Here it is shown how one of 13 crystals of space group R3m that contain selenium can be found with a band gap within 0.090 eV of 1.417 eV. Each calculation is made with r2SCAN in VASP and covers a single candidate. Before these calculations, the crystal structures had been relaxed with PBEsol.

The table below gives the known mean atomic mass of all candidates.

```
candidate,mean atomic mass (u)
MgAlGa3CdSe8,72
HgPbTeSe,154
Zn4HgSe2S3,72
TlBiTeSe,155
Cd4HgSe4S,100
CaZnSeS,54
Mg2Cd4HgSe7,89
Zn3CdSeS3,60
Mg2Zn3Se2S3,50
ZnCdSe2,84
BeCdSeS,58
Hg4PbTe4Se,160
Zn4CdSe5,77
```

For crystals of space group R3m that contain selenium, the mean atomic mass and the band gap have mostly moved in opposite directions in earlier results: a higher mean atomic mass went with a smaller band gap. The next candidate is chosen on this basis. To begin with, the band gap of Zn3CdSeS3 is calculated. It is 2.072 eV. This result is too high, so a crystal with a higher mean atomic mass is chosen next: Mg2Cd4HgSe7, whose mean atomic mass is 89 u. It gives 0.783 eV. By a linear estimate through the last two points, a mean atomic mass of about 75 u would be needed. Of the candidates not yet calculated, Zn4CdSe5 comes nearest, at 77 u, and its result is 1.449 eV. The crystal that was sought has thus been found.